### Selecting among crystals of three elements by maximum zone-centre phonon frequency without LO shift

The goal is a maximum zone-centre phonon frequency without LO shift of 463.17 cm⁻¹, within 30.00 cm⁻¹, and the candidates are 12 crystals of three elements. Calculations with revPBE in SIESTA are done for one candidate at a time. Earlier calculations give the bulk modulus of each candidate, as listed below.

```
candidate                  bulk modulus (GPa)
SnSiO4 (F-43m)                          94.73
CaAg2O2 (C2/c)                          39.03
MgZnF4 (Cmmm)                           89.69
SnCO4 (I-4)                             42.60
GaInSb2 (P3m1)                          36.80
HfGeO4 (Cmmm)                          190.18
Al3As2P (P3m1)                          69.96
CsHg4As3 (P4/mmm)                       22.67
ScInN2 (P-4m2)                         121.89
Al3Sb2As (Imm2)                         52.55
BaZrO3 (cubic perovskite)              139.83
ScInO3 (cubic perovskite)              118.41
```

Earlier results for crystals of three elements show that those with a higher bulk modulus mostly have a higher maximum zone-centre phonon frequency without LO shift. This guides the choice of candidates.

Starting with ScInO3, the calculated maximum zone-centre phonon frequency without LO shift is 616.39 cm⁻¹. That is too high. A candidate with a lower bulk modulus is needed, so MgZnF4 (89.69 GPa) comes next and gives 478.55 cm⁻¹. This crystal meets the requirement, and the search ends here.